Runs with PW91 in Quantum ESPRESSO 7.5 are used to find a crystal with a minimum direct gap of 4.443 eV, within 0.200 eV. There are 10 crystals of two elements to choose from, and they are calculated one at a time. Each candidate appears below with its known mean atomic mass.

| candidate | structure | mean atomic mass (u) |
|---|---|---|
| SiC | zinc blende | 20 |
| InP | zinc blende | 73 |
| ZnS | zinc blende | 49 |
| HfC | zinc blende | 95 |
| Si3N4 | I-43d | 20 |
| KCl | rock salt | 37 |
| PtS | P4_2/mmc | 114 |
| SiO2 | rutile | 20 |
| TiO2 | P4_2/nmc | 27 |
| BAs | wurtzite | 43 |

The choice of candidates is guided by earlier results. For crystals of two elements, those with a higher mean atomic mass mostly have a smaller minimum direct gap.

1. TiO2 is calculated first. It gives 2.558 eV.
2. This result is too low. A crystal with a lower mean atomic mass is therefore next. This is SiC, with a mean atomic mass of 20 u. It gives 4.561 eV.

This is within the tolerance. This crystal is the one sought.